Which pressure gives SrCu2O3 (Cmmm) a maximum zone-centre phonon frequency without LO shift of 587 cm⁻¹, within 1 cm⁻¹, is the question here, and calculations with PET-OMat-S in UPET 0.3.1 settle it. Runs are available at 0, 1.5, 3 and 4.5 GPa and at no other settings.

At 0 GPa, the first calculation yields 577 cm⁻¹. The initial run, at the extreme setting, undershoots. Since nothing lies further out, the search continues inward with 1.5 GPa, which returns 583 cm⁻¹. A linear estimate places the target at about 2.5 GPa. Taking the nearest available setting, 3 GPa, we obtain 589 cm⁻¹. The search ends without a match. Settings 1.5 GPa and 3 GPa bracket the target of 587 cm⁻¹, yet both miss it by more than the tolerance. The nearer result belongs to 3 GPa, at 589 cm⁻¹, and a straight line through the two results crosses the target at about 2.5 GPa.